Among 14 crystals that contain zinc, we searched for one with a maximum zone-centre phonon frequency without LO shift of 357.30 cm⁻¹, within 20.00 cm⁻¹, calculating one candidate at a time with VASP at the PBEsol level.

Table entries below give the bulk modulus of each candidate as known from earlier calculations.

\begin{tabular}{lrr}
\hline
candidate & structure & bulk modulus (GPa) \\
\hline
Zn2BeSe2S & P3m1 & 72.4 \\
ZnCd2Hg2S5 & Imm2 & 64.0 \\
ZnAlAsSe & R3m & 68.0 \\
MgZn2CdSe4 & Pm & 56.2 \\
ZnHg2Te2Se & Imm2 & 48.5 \\
ZnCd2TeS2 & P3m1 & 54.5 \\
ZnSnP2 & I-42d & 72.9 \\
Zn3CdO4 & Pmm2 & 133.2 \\
ZnCdSi2O6 & R3 & 140.7 \\
ZnCdW2O8 & P2 & 139.1 \\
LiZn2Ru & Heusler & 124.2 \\
Zn5Te2Se3 & Imm2 & 58.3 \\
ZnCu & CsCl type & 135.2 \\
Zn3HgSeS3 & P3m1 & 68.4 \\
\hline
\end{tabular}

Earlier results for crystals that contain zinc show that those with a higher bulk modulus mostly have a higher maximum zone-centre phonon frequency without LO shift. This guides the choice among the candidates.

1. For the first candidate, ZnCd2TeS2, the calculation gives 295.60 cm⁻¹.
2. With the result below the target, we turned to ZnCd2Hg2S5, whose bulk modulus of 64.0 GPa is higher, and found 292.45 cm⁻¹.
3. The value for ZnCd2Hg2S5 departs further from the target, against the expected trend, so the bulk modulus is evidently not the only factor. As the result is too low, ZnSnP2 was taken next because of its higher bulk modulus, 72.9 GPa, and it gives 349.71 cm⁻¹.

This matches the target of 357.30 cm⁻¹ within the tolerance, so this crystal is the one in question.